# Finding the thickness of a film with (010) faces that gives MgCd2Te2Se (Cm) a chosen band gap

At which thickness of a film with (010) faces does the band gap of MgCd2Te2Se (Cm) come to 1.85 eV, within 0.02 eV? Calculations with PBE in GPAW answer this. The structures used here come from an earlier relaxation with r2SCAN. Runs are available only at the following settings: 4.5, 6.7, 9 and 11.2 Å.

A first run at 9 Å yields 1.80 eV. The value is below the target, and a single run cannot tell the direction. A second run at 11.2 Å gives 1.68 eV.

The step went in the wrong direction, so the search turns around to 6.7 Å, which gives 1.84 eV. This is close enough to 1.85 eV, so no further runs are needed.